I was looking for one among 13 films with (001) faces that contain oxygen with an electron affinity of 2.52 eV, to within 0.10 eV. Each candidate was calculated in turn in Quantum ESPRESSO using PBEsol. Earlier calculations had given the mean nearest-neighbour distance for every candidate, listed below.

```
candidate       crystal structure                     film  mean nearest-neighbour distance (Å)
ScTaO4(001)                  C2/m                   13.0 Å                                1.930
CdSe2O5(001)                 C2/c                   13.1 Å                                1.771
RhO2(001)                  rutile                    6.2 Å                                1.883
Sc2TaNbO8(001)               Immm                   10.3 Å                                1.973
SrCaPdO3(001)                   –  13 Å, Ca at the surface                                2.142
Ba2PbO4(001)               I4/mmm                   13.3 Å                                2.300
Ti3SO5(001)                     –   14 Å, S at the surface                                1.871
MgO(001)                rock salt                   12.6 Å                                2.102
LiAlO2(001)              P4_12_12                    7.8 Å                                1.759
ZrHfO4(001)                P2_1/c                    8.0 Å                                2.012
LaTaO4(001)                P2_1/c                   11.5 Å                                1.989
Ba2PdO3(001)                 Immm                   13.2 Å                                2.244
La2O3(001)                  P-3m1                   12.1 Å                                2.413
```

I relied on a trend seen in earlier results for films with (001) faces that contain oxygen: a larger mean nearest-neighbour distance mostly came with a smaller electron affinity.

I started with CdSe2O5(001), which gave 3.51 eV.

The result was above the target, so the next candidate needed a larger mean nearest-neighbour distance. I chose ScTaO4(001) (1.930 Å), which gave 3.22 eV.

A straight line through the last two results put the target at a mean nearest-neighbour distance of about 2.314 Å. Of the crystals left, Ba2PbO4(001) came nearest (2.300 Å), and it gave 2.50 eV.

That matched the target of 2.52 eV within the tolerance, which made this crystal the answer.